This search looks for the number of layers at which the ionisation energy of MoS2 (P6_3/mmc) equals 5.30 eV, with a tolerance of 0.02 eV. The calculations are done with PBE+D3(BJ) in VASP. Only the settings 1, 2, 3 and 4 layers can be computed.

The search begins at 4 layers, which gives 5.25 eV.

A value too low at the extreme setting leaves settings on one side only. Of these, 3 layers comes next. Its result is 5.30 eV.

The search ends here, after two runs. The result is within the tolerance.